Calculations with PBE in VASP seek the strain along [0001] under uniaxial stress at which the density of HfFe2 (P6_3/mmc) equals 11.331 g/cm³, within 0.006 g/cm³. The possible settings are 0, +0.75, +1.5 and +2.25 %. Values between them were not calculated.

The search starts at 0 %. This gives 11.374 g/cm³. The last result was too high. In general, stretching a crystal usually lowers its density. This led to +0.75 % as the next setting, with a result of 11.334 g/cm³. At +0.75 %, the result of 11.334 g/cm³ meets the target of 11.331 g/cm³. The search ends after two runs.